Which pressure brings the volume per atom of LaAgO2 (R-3m) to 18.76 Å³? We accept anything within 0.09 Å³. To find out, we run PBE+SOC in the unnamed plane-wave code. The catch is that runs exist for 0, 2.5, 5 and 10 GPa and for nothing in between.

First try: 0 GPa. That gives 19.73 Å³. Right now we are too high. From physics, pressure lowers the volume per atom. So the next run should use 2.5 GPa. That run gives 19.22 Å³.

From a straight line through the last two runs, the target sits at roughly 4.8 GPa. Running at 5 GPa, the closest option, gives 18.78 Å³. That result falls inside the tolerance. The search ends here, with three runs in total.